8 crystals with the half-Heusler structure. Looking for a minimum direct gap of 1.349 eV (within 0.050 eV). One calculation per candidate, SCAN in VASP 6.6.1. Each candidate already has a calculated volume per atom. The values are below.

```
candidate  volume per atom (Å³)
ZrPtGe                     19.1
HfNiSi                     15.6
LiMgP                      17.7
TiNiSn                     16.9
TiNiGe                     14.6
ThPdSn                     25.6
YPtSb                      23.3
LuAuSn                     23.3
```

We pick using a trend seen before in crystals with the half-Heusler structure. Those with a larger volume per atom mostly have a smaller minimum direct gap. The trend is not assumed beyond crystals with the half-Heusler structure.

Began with TiNiGe, which gives 1.580 eV. Over target, so larger volume per atom next. Candidate HfNiSi, volume per atom 15.6 Å³. Result: 1.340 eV. This is the crystal we were looking for. The search ends.